Finding the strain along [100] under uniaxial stress that gives AlGaPN (Pmm2) a chosen transverse strain

Using PBE in Quantum ESPRESSO, we look for the strain along [100] under uniaxial stress that brings the transverse strain of AlGaPN (Pmm2) to −0.14 %, within 0.03 %. The runs can only be made at the following settings: -1, -0.5, +0.5 and +1 %.

The first run, at −1 %, gives 0.28 %.

To correct a value that is too high, we use the fact that a crystal that is stretched in one direction usually shrinks across it. This leads to +0.5 %, and the run gives −0.14 %.

With this result close enough to −0.14 %, the search ends after two runs.